## Finding the biaxial strain in the (0001) plane that gives SnS2 (CdI2 type) a chosen density

In this example we want to find the biaxial strain in the (0001) plane at which the density of SnS2 (CdI2 type) comes to 4.48 g/cm³, within 0.01 g/cm³. We answer this with calculations using PBE+D3 in GPAW 26.7.0. Only -2.4, -1.6, -0.8 and 0 % are available as settings for the runs, and any answer must be chosen from among them.

The first run is made at 0 % and gives a value of 4.35 g/cm³.

Because the current value is too low, we need to push it the other way. Here a basic physical fact helps: stretching a crystal usually lowers its density. Following it, we choose -1.6 % and obtain 4.44 g/cm³.

From a linear estimate based on the latest two runs, the target should be reached at about -2.31 %. We choose -2.4 % as the nearest setting and obtain 4.49 g/cm³.

This is close enough to 4.48 g/cm³ to count as a match, so no further runs are needed. In total we made three runs.

The following table sums up each run discussed so far, starting with the earliest.

| strain (%) | density (g/cm³) |
|---|---|
| 0 | 4.35 |
| -1.6 | 4.44 |
| -2.4 | 4.49 |